How I found the pressure for a chosen maximum zone-centre phonon frequency without LO shift in CdHgSeS (R3m)

Here the goal is a maximum zone-centre phonon frequency without LO shift of 256.3 cm⁻¹ for CdHgSeS (R3m), to within 1.0 cm⁻¹, by adjusting the pressure. I did the calculations with PBEsol in GPAW 26.7.0. Runs are only possible at 0, 1, 2 and 4 GPa, so I'll stick to those.

At 0 GPa the first calculation gives 249.9 cm⁻¹. A run at one limit of the range gave a value that is too low. The search can only move inward from there. Next comes 1 GPa, with a result of 256.6 cm⁻¹. That falls inside the tolerance, and the search took two runs in total. An interpolation between the runs puts the exact value of 256.3 cm⁻¹ at about 0.96 GPa.